# Crystals that contain gallium: looking for a given effective hole mass

Out of 10 crystals that contain gallium, we want one whose effective hole mass comes to 0.250 mₑ, with a tolerance of 0.010 mₑ. The effective hole mass is computed with PBE+D3 in GPAW, one candidate after another. Before running these calculations, we relaxed all structures with PBE.

We start from the minimum direct gap of each candidate, which earlier calculations provide. The table shows the values.

| candidate | minimum direct gap (eV) |
|---|---|
| AlGa5P6 (Cm) | 1.7 |
| Ga3InN4 (Pm) | 0.9 |
| Al3Ga2As2P3 (Cm) | 1.8 |
| Ga3AlN4 (Pm) | 2.3 |
| Al2Ga3InN6 (P3m1) | 1.1 |
| GaCuSeS (Cc) | 0.4 |
| Ga4In4As3P5 (Cm) | 0.3 |
| AlGaTlP3 (Imm2) | 0.7 |
| Ga3InP4 (Pm) | 0.9 |
| Ga2InN3 (P6_3mc) | 0.5 |

The choice is guided by what earlier results show for crystals that contain gallium: where the minimum direct gap is larger, the effective hole mass is mostly larger as well. First we calculate Al2Ga3InN6 and get 0.703 mₑ. That is too high, so we move to a crystal with a smaller minimum direct gap: Ga4In4As3P5, at 0.3 eV. It gives 0.072 mₑ. Fitting a straight line to the last two results gives a minimum direct gap of about 0.5 eV. The best match left is Ga2InN3 (0.5 eV), which comes out at 0.248 mₑ. With this result, the crystal we were after has been found.